The aim was to find, among 8 crystals of space group Cm that contain selenium, a crystal whose effective hole mass is 0.149 mₑ to within 0.008 mₑ. Each candidate was calculated separately using PBE+D3 in CP2K. The table below gives the band gap of the candidates, taken from earlier calculations.

```
candidate     band gap (eV)
Sn4SeS7                 0.9
Bi3SbTe3Se3             0.3
Bi4TeSe2S3              0.5
MgZn3Se4                1.4
Bi4TeSeS4               0.5
Bi3SbTe3SeS2            0.5
MgZnSe2                 1.7
Bi3SbTe3Se2S            0.3
```

For crystals of space group Cm that contain selenium, previous results indicate that the band gap and the effective hole mass tend to rise together: where the band gap is larger, the effective hole mass is mostly larger as well. This informs the order of candidates.

For the first candidate, Sn4SeS7, the effective hole mass comes out as 0.766 mₑ.

That is too high, so the next candidate should have a smaller band gap: Bi3SbTe3Se3, at 0.3 eV. It gave 0.145 mₑ.

The result agrees with 0.149 mₑ, which identifies this crystal as the one sought.